## A target effective electron mass among crystals of three elements

Among 12 crystals of three elements, the aim is one with an effective electron mass of 0.56 mₑ, give or take 0.04 mₑ. The effective electron mass is calculated with GLLB-SC in GPAW for one candidate after another. The structures themselves come from an earlier relaxation with PBE.

Each candidate's band gap has been calculated before, and the values are listed below.

```
candidate  structure  band gap (eV)
GaAlP2        Pmc2_1            2.4
Cs3Sb2Cl9       P321            3.8
Ca3Se2S         P3m1            4.1
Sr3CdF8        Pm-3m            8.8
CdPbTe2          R3m            1.7
Ti5SiN8          I-4            2.4
Hf3Si3N8        Imm2            3.0
TiSi5C6         P3m1            1.8
Si7PbC8         P3m1            0.6
MgZn5O6         P3m1            2.6
ZnCd5Se6          R3            1.4
Hf3SnO8       P4/mmm            3.6
```

Previous results offer a hint for crystals of three elements: where the band gap is larger, the effective electron mass is mostly larger too.

Starting with CdPbTe2, the calculation gives 0.23 mₑ.

To bring the value up, a crystal with a larger band gap is chosen: Hf3SnO8, at 3.6 eV. It gives 0.46 mₑ.

A straight line through the last two results puts the target at a band gap of about 4.4 eV. Of the candidates left, Ca3Se2S comes nearest (4.1 eV), and it gives 0.58 mₑ.

That matches the target of 0.56 mₑ, so this crystal is the one sought.